We seek the biaxial strain in the (001) plane at which RuO2 (rutile) has an in-plane stress of -4.995 GPa, to within 0.900 GPa. The answer comes from PET-MAD-S 1.6 calculations run in UPET 0.3.1. The accessible settings are limited to -2.4, -1.2, +1.2 and +2.4 %.

A first run at +2.4 % gives 8.386 GPa.

So far the value is too high. The relevant fact is that more stretching needs more tensile stress. Accordingly, +1.2 % is tried next. Its result is 4.493 GPa.

Drawing a straight line through the two latest points places the target near -1.7 %. The run is made at -1.2 %, the nearest available setting, and gives -5.020 GPa.

This lies within the tolerance of the target, and the search ends.